At which strain along [100] under uniaxial stress does the density of HfTi3Si2Ge2 (Pm) come to 6.971 g/cm³, within a tolerance of 0.007 g/cm³? This is established through calculations with PET-OMAD-S using UPET 0.3.1. Only the settings -2, -1, 0, +1 and +2 % are accessible to calculation.

An initial calculation at -2 % yields 7.022 g/cm³.
It is known that stretching a crystal usually lowers its density. As the value at this stage is too high, the search proceeds to -1 %, which gives 6.986 g/cm³.
The last step went in the right direction but not far enough. The next run is therefore made at 0 %, further along, and gives 6.950 g/cm³.
The target of 6.971 g/cm³ is bracketed by the results for -1 % and 0 %, which are neighbours among the available settings, and neither is within the tolerance. The setting -1 % comes nearest, with 6.986 g/cm³, and a straight-line interpolation suggests that the target corresponds to about -0.6 %.